**Search over the pressure for a desired effective electron mass of BaZrAl2O6 (R32)**

The question here is at which pressure the effective electron mass of BaZrAl2O6 (R32) reaches 1.168 mₑ, within 0.030 mₑ. We answer it with PBE calculations in VASP. The geometries were taken from an earlier relaxation with PBEsol. Only the settings 0, 1.5, 3 and 4.5 GPa were available for the runs.

We begin at 0 GPa, which yields 1.051 mₑ.
Since the value from the first run is too low and that run already used the end of the range, every remaining candidate lies on one side. The next candidate, 1.5 GPa, gives 1.166 mₑ.
Since this matches the target of 1.168 mₑ within the tolerance, no further runs are needed.